For CrF6 (R-3), the pressure was sought at which the calculated volume per atom equals 10.921 Å³ within 0.080 Å³. All runs used r2SCAN+rVV10 in VASP 6.6.1. At 0, 2, 4 and 6 GPa, and at no other setting, runs could be performed.

Starting at 0 GPa, the calculation yields 11.685 Å³. It is known that pressure lowers the volume per atom. With the current value too high, 4 GPa is chosen next and yields 10.417 Å³. From a straight line through the two most recent results, the target should be met at roughly 2.4 GPa. At 2 GPa, the nearest available setting, the result is 10.903 Å³. With this value inside the tolerance, the search is complete.